# Screening crystals that contain tungsten for a chosen longitudinal speed of sound

Among 8 crystals that contain tungsten, I want the one whose longitudinal speed of sound comes to 5.87 km/s within 0.07 km/s. The longitudinal speed of sound is calculated with SevenNet-0 in SevenNet 0.13.0, candidate by candidate.

Known mean atomic mass of each candidate:

| candidate | mean atomic mass (u) |
|---|---|
| TaW2CN2 (Cm) | 98.11 |
| Hf3TaW2N6 (P-6) | 97.35 |
| TaWCN (P-6m2) | 97.70 |
| Ta2WMo (Immm) | 160.42 |
| Nb2WCN2 (P3m1) | 68.28 |
| HfWSiGeO8 (Imm2) | 49.25 |
| MgCdW2O8 (P2) | 52.70 |
| NbWSi4 (Cmmm) | 64.85 |

I go by a trend from earlier results for crystals that contain tungsten: the ones with a higher mean atomic mass mostly have a lower longitudinal speed of sound.

Run 1 is Hf3TaW2N6, giving 4.73 km/s. Too low, so next a crystal with a lower mean atomic mass: HfWSiGeO8, at 49.25 u. It gives 6.69 km/s. The linear estimate from the last two results is a mean atomic mass of roughly 69.37 u. The closest remaining candidate is Nb2WCN2, at 68.28 u. Result: 6.48 km/s. Stopping the search. The rule I followed, together with the results so far, points to a mean atomic mass between 68.28 u and 97.35 u for the crystal I am after. I have no untried candidate in that window. Of everything I computed, Nb2WCN2 came closest, at 6.48 km/s.